**Share of Ba replaced by Sc needed for a target lattice parameter a in BaSi2 (CdI2 type)**

Search over share of Ba replaced by Sc for BaSi2 (CdI2 type). Goal: lattice parameter a = 4.0326 Å within 0.0030 Å. Runs: r2SCAN, the unnamed code. Runs are available only at 0, 11.11, 16.67 and 25 %.

Run 1, at 25 %: 4.0048 Å. Result of the first run is below the target. That run already sat at the limit of the range, so the search can only move one way. 11.11 % gives 4.0331 Å.

The result is close enough to 4.0326 Å. Search ends. Exactly 4.0326 Å would lie near 11.36 %, interpolating between the runs.